Here the task is to tune the biaxial strain in the (100) plane until the volume per atom of CrWB2 (Amm2) is 9.38 Å³, within 0.03 Å³. The runs are done with LDA in VASP. Keep in mind that runs exist for -1.2, 0, +1.2 and +2.4 % only.

We start at 0 % and get 9.13 Å³. We move to +1.2 %, since the value so far is too low and stretching a crystal usually gives it more volume. This run gives 9.28 Å³.

From a straight line through the last two points, the target should lie near +2.0 %. The closest setting we can use is +2.4 %, and there the result is 9.43 Å³. None of the available settings works. The results for the neighbouring settings +1.2 % and +2.4 % lie on either side of 9.38 Å³, each outside the tolerance. The best we can offer is +2.4 %, at 9.43 Å³. A straight line between the two results gives about +2.0 % for the target.